## Searching crystals that contain zirconium for a target band gap

Target: a band gap of 3.069 eV, tolerance 0.100 eV, among 12 crystals that contain zirconium. The calculations use PBEsol in ABINIT and treat one candidate at a time. Earlier calculations give the mean nearest-neighbour distance of each candidate:

| candidate | structure | mean nearest-neighbour distance (Å) |
|---|---|---|
| ZrTiPb2O6 | Fm-3m | 2.1423 |
| ZrSiO4 | P2_12_12 | 1.8123 |
| BaZr2PbO6 | Pmm2 | 2.1791 |
| ZrTi2WC4 | R-3m | 2.1833 |
| ZrCrN2 | P4/mmm | 2.1804 |
| Zr3HfSe8 | P-43m | 2.6572 |
| Zr3TiS8 | R-3m | 2.4800 |
| Zr3SiO8 | R-3m | 1.8947 |
| ZrO2 | fluorite | 2.1919 |
| ZrTiO4 | Pmma | 1.9783 |
| ZrTaAlC | P6_3mc | 2.3706 |
| Zr3SiO8 | P-4m2 | 1.9835 |

Earlier results for crystals that contain zirconium show a trend: as the mean nearest-neighbour distance grows, the band gap mostly falls. This trend steers the choice of the next candidate.

1. The candidate ZrTi2WC4 goes first and gives 0.000 eV.
2. The result falls short of the target. We move to a smaller mean nearest-neighbour distance and pick Zr3SiO8 (R-3m) (1.8947 Å), which gives 2.581 eV.
3. A straight line through the last two results puts the target at a mean nearest-neighbour distance of about 1.8401 Å. Of the remaining candidates, ZrSiO4 comes closest (1.8123 Å) and gives 3.086 eV.

That is within the tolerance, so this crystal is the one sought. The search stops here.